**Si5Ge3C4 (Pm): adjusting biaxial strain in the (100) plane to reach a target strain normal to the plane**

Target: a strain normal to the plane of 0.66 % for Si5Ge3C4 (Pm), with a tolerance of 0.10 %. The setting to vary is the biaxial strain in the (100) plane, and the calculations use r2SCAN in VASP 6.6.1. Only the settings -1.6, -0.8, +0.8 and +1.6 % are available, so the search is limited to these values.

Run one is at −1.6 %. It gives 1.31 %. Because a crystal that is stretched in a plane usually gets thinner across it and the current value is too high, the next setting to try is +0.8 %. This yields −0.66 %. The linear estimate from the last two runs puts the target near −0.81 %. We run at −0.8 %, the closest setting available, and get 0.66 %. The value lies within the tolerance of the target, so no further runs are needed.